## Tuning the band gap of MoSe2 (P6_3/mmc) by varying the pressure

Using r2SCAN+D3(BJ) in VASP, we searched for the pressure at which MoSe2 (P6_3/mmc) has a band gap of 0.864 eV, within 0.010 eV. Only 0, 1, 2 and 3 GPa are available as settings for the runs.

A first calculation at 0 GPa yields 0.966 eV. The first run, at one end of the range of settings, gave a value above the target. All remaining settings lay on one side of it. We therefore ran 2 GPa next, which gave 0.831 eV.

The results at 0 GPa and 2 GPa bracket the target. A run at 1 GPa, between them, gives 0.892 eV. 1 GPa and 2 GPa are adjacent settings, and the target of 0.864 eV falls between their results. Neither result lies within the tolerance. The search therefore ends without a match. The nearest result is 0.892 eV, from 1 GPa. By linear interpolation, the target would be reached near 1.5 GPa.